**Finding the pressure that gives HfMoO5 (Pmn2_1) a desired density**

Suppose we need the density of HfMoO5 (Pmn2_1) to be 5.885 g/cm³, within 0.010 g/cm³. Calculations with PBE in SIESTA 5.4.2 tell us which pressure achieves this. Calculations are available only at the following settings: 0, 2, 4 and 6 GPa.

The search opens with a run at 0 GPa, which gives 5.769 g/cm³. With the result too low, we can rely on a simple physical fact: pressure raises the density. The setting that this suggests next is 2 GPa, and it gives 5.846 g/cm³. Since the last step helped but fell short, we take a further step to 6 GPa, which gives 5.991 g/cm³. A straight line through the last two runs reaches the target at about 3.1 GPa. The nearest available setting is 4 GPa, which gives 5.920 g/cm³. No available setting reaches the target of 5.885 g/cm³ within the tolerance. The neighbouring settings 2 GPa and 4 GPa give results on either side of the target, but both fall outside it. The closest is 4 GPa, with 5.920 g/cm³. A straight line between the two results would reach the target at about 3.1 GPa.